The search covers 9 films with (110) faces, looking for an electron affinity of 1.15 eV within 0.20 eV, and each candidate is calculated individually with r2SCAN+D3(BJ) in VASP. The crystal structures were relaxed beforehand with r2SCAN.

Earlier calculations already give the band gap for every candidate, as listed here:

```
candidate     crystal structure    film  band gap (eV)
InAs(110)           zinc blende  10.8 Å          0.949
AlAs(110)           zinc blende  10.0 Å          1.172
NaH(110)              rock salt  11.9 Å          3.388
CsTlICl(110)               P4mm  10.3 Å          3.291
AlN(110)            zinc blende   6.2 Å          3.011
CsKF2(110)               P4/mmm  11.4 Å          5.235
Mg2Si(110)         antifluorite  11.2 Å          0.605
BaO2(110)                I4/mmm  16.0 Å          2.721
SnSeS(110)                 Imma  10.6 Å          0.853
```

Among films with (110) faces, earlier results indicate that a larger band gap usually goes with a smaller electron affinity. That trend is used to guide the search.

1. Starting with NaH(110), the calculation gives 0.91 eV.
2. Being too low, this calls for a candidate with a band gap that is smaller. AlN(110), at 3.011 eV, gives 2.90 eV.
3. A straight line through the last two results puts the target at a band gap of about 3.343 eV. Of the remaining candidates, CsTlICl(110) comes closest at 3.291 eV, and it gives 1.89 eV.

Going by the results so far and the rule that guided the search, the crystal we want should have a band gap somewhere between 3.291 eV and 3.388 eV, but none of the candidates still untried falls in that range. The closest result came from NaH(110), at 0.91 eV, so this is where the search ends after three runs.